### Searching among crystals that contain mercury for a target effective electron mass

We want a crystal with an effective electron mass of 0.04 mₑ, within 0.01 mₑ, from a list of 12 crystals that contain mercury. Method: HSE06, program: unnamed code, one candidate per run. From earlier calculations we already know the band gap for every candidate. Here they are:

| candidate | structure | band gap (eV) |
|---|---|---|
| Hg3PbS4 | P-43m | 1.188 |
| ZnCdHgO3 | C2/m | 1.640 |
| Cu2HgGeTe4 | I-42m | 0.433 |
| ZnCd3Hg2O6 | Cm | 1.466 |
| Zn2HgSe3 | P1 | 0.971 |
| Zn3HgSe4 | Cm | 1.471 |
| MgHgTe2 | P3m1 | 1.001 |
| HgPb3S4 | P-43m | 0.669 |
| Cu2HgSiSe3S | Cm | 1.145 |
| ZnHg3Se4 | Cm | 0.339 |
| HgCN2 | R-3m | 1.778 |
| GaInHgTe4 | I-4 | 1.403 |

The choice is guided by earlier results for crystals that contain mercury, where a larger band gap mostly came with a larger effective electron mass. First candidate: MgHgTe2, with an effective electron mass of 0.08 mₑ. The last result is above the target, so the search moves to a smaller band gap. Zn2HgSe3, with 0.971 eV, gives 0.14 mₑ. The result for Zn2HgSe3 goes against the guide, so there is more at play than band gap. We keep going. Since the value exceeds the target, the next candidate is Cu2HgGeTe4, whose band gap is smaller at 0.433 eV. Its result is 0.05 mₑ. This one fits 0.04 mₑ within the tolerance, so the search ends here after three runs.